## Strain along [0001] under uniaxial stress and the mean nearest-neighbour distance of Sc3Ga3In2 (P-6m2)

The task is to find the strain along [0001] under uniaxial stress that brings the mean nearest-neighbour distance of Sc3Ga3In2 (P-6m2) to 2.8675 Å. A deviation of up to 0.0006 Å is accepted. We use LDA in GPAW. We can compute results at -1, 0, +1 and +2 %, and at no other setting.

At 0 %, the first run yields 2.8694 Å. The value so far is too high. It is known that stretching a crystal usually moves its atoms apart. The next run therefore used -1 % and gave 2.8663 Å. Two neighbouring settings, -1 % and 0 %, bracket the target of 2.8675 Å. Their results both fall outside the tolerance. No other settings lie between them. The best is -1 %, with 2.8663 Å. Interpolating in a straight line gives about -0.6 %.